Setting strain along [11-20] under uniaxial stress to obtain a target uniaxial stress for SiC (P3m1)

At which strain along [11-20] under uniaxial stress would the uniaxial stress of SiC (P3m1) come to 3.3 GPa, within 0.7 GPa? This was determined by PBEsol calculations in VASP 6.6.1. Only the settings -1.6, -0.8, +0.8 and +1.6 % were available for the runs.

The first run, at −0.8 %, gave −3.8 GPa. The current value was too low, and more stretching needs more tensile stress. Accordingly, +1.6 % was chosen as the next setting. Its run gave 7.1 GPa. A straight line through the last two runs reached the target at about +0.76 %. The nearest setting available was +0.8 %, which gave 3.6 GPa. With the result within the tolerance around the target of 3.3 GPa, the search was complete after three runs.